The strain normal to the plane of Si3GeSn4 (R3m) should come to -0.31 %, within 0.07 %. I search over the biaxial strain in the (0001) plane, with GFN1-xTB in tblite 0.8.0. My choice is limited to -1, -0.5, +0.5 and +1 %.

I begin with -0.5 % and get 0.34 %. Current result: too high. Because a crystal that is stretched in a plane usually gets thinner across it, the next setting is +0.5 %. It gives -0.32 %.

That meets the target of -0.31 %, and I end the search. If interpolated between runs, -0.31 % falls at about +0.485 %.